**Solution: choosing the biaxial strain in the (001) plane that gives La2Bi (I4/mmm) its wanted density**

Question: which biaxial strain in the (001) plane gives La2Bi (I4/mmm) a density of 8.068 g/cm³, within 0.010 g/cm³? It is answered by runs with PBEsol in VASP. Results can be obtained for 0, +0.75, +1.5 and +2.25 %, and for no other settings.

To begin, 0 % is tried, giving 8.239 g/cm³. The value so far is too high. Since stretching a crystal usually lowers its density, the next setting is +0.75 %, which gives 8.156 g/cm³. Drawing a straight line through the last two results puts the target at about +1.55 %, so +1.5 % is run next and gives 8.074 g/cm³. That result is close enough to the target of 8.068 g/cm³, and the search stops after three runs.

All runs described above are listed below in the order in which they were made.

```
strain (%)	density (g/cm³)
0	8.239
0.75	8.156
1.5	8.074
```